Tuning the electronic permittivity of ZrTiO4 (I-4m2) by biaxial strain in the (001) plane

The question is which biaxial strain in the (001) plane brings the electronic permittivity of ZrTiO4 (I-4m2) to 5.60, within 0.01. It is answered by PBE calculations carried out with VASP. Runs are available at 0, +1.5, +3 and +4.5 % and at no intermediate or further settings.

The first run, at +4.5 %, gives 5.69. With the first run at the edge of the range giving too high a value, the search could only move in one direction. +3 % was therefore used next and gave 5.66. A linear estimate based on the last two runs gives 0.0 %. This is rounded to the nearest available setting, 0 %, which gives 5.59. Since this is close enough to 5.60, the search is complete.